The aim is to find, among 14 crystals that contain sodium, one whose bulk modulus comes to 75 GPa, within 6 GPa. I ran PBEsol in Quantum ESPRESSO for one candidate at a time. The table below lists the mean nearest-neighbour distance of each candidate, taken from earlier calculations.

| candidate | mean nearest-neighbour distance (Å) |
|---|---|
| NaSbO3 (R-3) | 2.066 |
| Cs2NaInF6 (Fm-3m) | 2.324 |
| BaNaF3 (cubic perovskite) | 2.278 |
| Na4SeS (P4/mmm) | 2.859 |
| Na3Sb (Fm-3m) | 3.224 |
| NaZn2 (cubic Laves) | 2.815 |
| NaLiCo2O4 (R-3m) | 1.989 |
| Na8Se3O (Pm-3m) | 2.684 |
| NaLi2Co3O6 (C2/m) | 1.956 |
| NaNbO3 (cubic perovskite) | 2.134 |
| NaP3 (R-3m) | 2.236 |
| NaMoO2 (R-3m) | 2.159 |
| BaNaP (P-62m) | 3.092 |
| NaScF4 (R-3m) | 2.122 |

Among crystals that contain sodium, the earlier calculations mostly pair a larger mean nearest-neighbour distance with a lower bulk modulus. I applied this rule only to crystals that contain sodium when choosing the next candidate.

The first candidate was NaLiCo2O4. Its bulk modulus came out as 155 GPa.

Too high. I picked Na8Se3O next, with a larger mean nearest-neighbour distance of 2.684 Å, and obtained 28 GPa.

A linear estimate from the last two results points to a mean nearest-neighbour distance of about 2.427 Å. Among those left, Cs2NaInF6 with 2.324 Å comes closest, and its result was 38 GPa.

Too low. I picked NaScF4 next, with a smaller mean nearest-neighbour distance of 2.122 Å, and obtained 66 GPa.

A straight line through the last two results puts the target at a mean nearest-neighbour distance of about 2.057 Å. Of the candidates left, NaSbO3 comes nearest with 2.066 Å, and it gave 78 GPa.

That matches the target of 75 GPa within the tolerance, which makes this crystal the one sought. The search took five runs.